The aim is to find, among 9 crystals of space group I-4m2, a crystal whose mean nearest-neighbour distance is 1.7295 Å to within 0.0300 Å. Each candidate is calculated in turn with PBEsol using VASP 6.6.1. The mean atomic mass, known beforehand for all candidates, is given in the table below.

```
candidate    mean atomic mass (u)
LuNbSi2O8                   37.67
MgZn2Se3                    65.33
LuYV2O8                     41.15
Sr4MgHf3O10                 59.46
InB2AsP2                    45.55
LiMnAgS2                    46.77
Ca4SbBr2N                   56.99
Ti2Ru2CN                    53.98
LaGdP2O8                    40.51
```

Earlier results for crystals of space group I-4m2 show that those with a higher mean atomic mass mostly have a larger mean nearest-neighbour distance, which helps guide the choice of the next candidate.

LiMnAgS2 was calculated first and gives a mean nearest-neighbour distance of 2.4982 Å.

As the result lies above the target, the search continues with LuNbSi2O8, where the mean atomic mass is lower at 37.67 u, and obtains 1.7138 Å.

This crystal fits the requirement, so no further candidates need to be checked.